Here it is shown how one of 14 crystals that contain lead can be found with a band gap within 0.200 eV of 3.705 eV. Each calculation is made with HSEsol in VASP and covers a single candidate. Before these calculations, the crystal structures had been relaxed with PBE.

Each candidate has a known mean atomic mass, and these values are listed in the following table.

```
candidate      structure  mean atomic mass (u)
HfSnPb2O6           Pmm2                  80.8
ScNb2AlPb4O12       Amm2                  63.9
AlPb2BiO6          Fm-3m                  74.6
SrPbS2O6              Pm                  45.5
Si4Ge6SnPb            C2                  72.8
HfTiPb2O6           P4mm                  73.7
ZrTiPb2O6           P4mm                  64.9
Cs2SnPbI6           P4/m                 135.3
HfTiPb2O6           I4/m                  73.7
Ge3Sn7Pb2           P3m1                 121.9
GePb3TeSe3            Cm                 132.3
PbSO3             P2_1/m                  57.5
PbF2            fluorite                  81.7
SrHfTiPbO6           I-4                  61.7
```

In earlier results for crystals that contain lead, crystals with a higher mean atomic mass mostly showed a smaller band gap. Candidates are therefore picked with this trend in mind. The calculation is first made for HfSnPb2O6, giving 3.404 eV. The result lies below the target. For this reason AlPb2BiO6 is taken next, as its mean atomic mass is lower (74.6 u). A value of 1.036 eV is obtained. The rule of thumb does not hold for AlPb2BiO6: its result has moved away from the target. Other factors besides mean atomic mass must play a part, and the search is continued. A lower mean atomic mass should bring the value up, so SrPbS2O6 is chosen, with 45.5 u. Its result is 4.767 eV. A linear estimate from the last two results gives a mean atomic mass of about 53.8 u for the target. Among those left, PbSO3 is nearest with 57.5 u. It gives 4.227 eV. If a straight line is drawn through the last two results, the target is expected at a mean atomic mass of about 69.1 u. The closest candidate left is Si4Ge6SnPb (72.8 u), for which 0.299 eV is obtained. The next candidate is chosen with a straight line through the last two results, which meets the target at a mean atomic mass of about 59.5 u. This is closest to SrHfTiPbO6 (61.7 u), which gives 3.813 eV. The crystal that was sought has thus been found.